The question is which of 10 crystals that contain tellurium reaches a volume per atom of 32.7 Å³, with a tolerance of 0.2 Å³. LDA calculations in CP2K test one candidate at a time. Known for all candidates is the mean atomic mass, listed here:

```
candidate           mean atomic mass (u)
Mg3TeSe2 (P3m1)                       60
Ge2As2Te4S (R3m)                      93
SnPbTeSe (P2_1/m)                    133
Cd3Hg3Te5Se (P3m1)                   138
Ge2BiSbTe5 (R3m)                     124
GaInTeSe2 (P3m1)                      94
MnZnTe2 (R3m)                         94
In2TeSe (P6_3mc)                     109
SbAsTeSe2 (R3m)                       96
Al4Te2SeS (P3m1)                      59
```

Within crystals that contain tellurium, mean atomic mass and volume per atom mostly rise together in earlier results, with a higher mean atomic mass giving a larger volume per atom. This guides which candidate comes next.

The first calculation, for Al4Te2SeS, gives 26.1 Å³. Too low, so the search moves to a higher mean atomic mass. Ge2BiSbTe5, at 124 u, gives 29.8 Å³. That lies below the target. Choosing a higher mean atomic mass leads to Cd3Hg3Te5Se, at 138 u, which gives 32.8 Å³. It is therefore the crystal that was sought, and no further candidates need checking.